Minimum direct gap among crystals that contain germanium

Goal: find, among 10 crystals that contain germanium, a crystal whose minimum direct gap is within 0.20 eV of 3.54 eV. The minimum direct gap of each candidate is calculated separately with PBE0@PBE in GPAW 26.7.0. Before the property calculations, each structure was relaxed with PBEsol.

The mean atomic mass of each candidate is known in advance:

```
candidate  structure  mean atomic mass (u)
SiGeS4           I-4                    38
Si3Ge3N8          R3                    30
SiGeO4         F-43m                    27
SiGe        P6_3/mmc                    50
GeSn3O8         P2/m                    46
GeO2            Pa-3                    35
Si9Ge           Imm2                    33
MgGeP2        Pna2_1                    40
Zr2GePbO6     P4/mmm                    56
SiGeO4            C2                    27
```

The search draws on a trend seen earlier for crystals that contain germanium: a higher mean atomic mass mostly comes with a smaller minimum direct gap. We start with SiGeO4 (C2): 7.08 eV. Since the value is above the target, the next candidate has a higher mean atomic mass: GeSn3O8 at 46 u, giving 3.41 eV. This is the crystal the search was looking for.